For NbMo (Cmmm), we search for the biaxial strain in the (100) plane that gives a Fermi velocity of 7.408 ×10⁵ m/s within 0.050 ×10⁵ m/s, calculating each setting with PBEsol in GPAW 26.7.0. Keep in mind that calculations are available only at -1.5, 0, +1.5 and +3 %, so the answer has to be one of these settings.

The calculation at 0 % comes out at 7.784 ×10⁵ m/s. This is too high, and one run does not tell us which way to go. A second run at -1.5 % gives 8.003 ×10⁵ m/s.

A linear estimate from the last two points puts the target near +2.6 %. We take the closest setting, +3 %, and obtain 6.940 ×10⁵ m/s. Fitting a straight line to the last two results suggests +1.0 %. Rounding to the nearest available setting, we run +1.5 % and get 7.405 ×10⁵ m/s. That is close enough to the target of 7.408 ×10⁵ m/s, and the search ends after four runs.